### Finding the right strain along a shortest lattice vector under uniaxial stress for a chosen maximum zone-centre phonon frequency without LO shift in SnS2 (single layer)

We look for the strain along a shortest lattice vector under uniaxial stress that gives SnS2 (single layer) a maximum zone-centre phonon frequency without LO shift of 361.52 cm⁻¹, within 0.50 cm⁻¹. Each run is an r2SCAN+D3(BJ) calculation in the unnamed code. Runs were possible at a fixed set of settings only. These were 0, +1, +2 and +4 %.

At 0 %, the calculation gives 362.76 cm⁻¹. The first run sat at one end of the range of settings, and its value was too high. That leaves only settings on one side. The next run uses +2 %. It gives 357.62 cm⁻¹. Since 0 % and +2 % fall on either side of the target, +1 % comes next. It yields 360.06 cm⁻¹. No setting hits the target. 0 % and +1 % sit next to each other, and their results bracket 361.52 cm⁻¹. Both miss by more than the tolerance allows. 0 % comes closest, at 362.76 cm⁻¹. Drawing a straight line between them puts the target near +0.5 %.

The table below lists every run described above, in the order they were made.

\begin{tabular}{lr}
\hline
strain (\%) & max. phonon at Γ, no LO shift (cm⁻¹) \\
\hline
0 & 362.76 \\
2 & 357.62 \\
1 & 360.06 \\
\hline
\end{tabular}